## Volume per atom of H4C8N (P-1) as a function of pressure

Target: a volume per atom of 8.784 Å³ for H4C8N (P-1), to within 0.070 Å³. Variable: pressure. Calculations: HSE06+D3(BJ), VASP 6.6.1. Calculations are available only at 0, 1, 2 and 3 GPa.

Run 1: 0 GPa, result 10.158 Å³. It is known that pressure lowers the volume per atom. As the value so far is too high, the search continued with 1 GPa. The result was 9.486 Å³. By a linear estimate from the two latest runs, the target lies at about 2.0 GPa. The run is made at 2 GPa, the nearest possible setting, and gives 9.063 Å³. The straight line through the previous two results meets the target at roughly 2.7 GPa, so the next run is at 3 GPa, the closest setting available. It gives 8.752 Å³. This meets the target within the tolerance. No further runs were made.

Below, each run described above appears in the order it was made.

```
pressure (GPa)	volume per atom (Å³)
0	10.158
1	9.486
2	9.063
3	8.752
```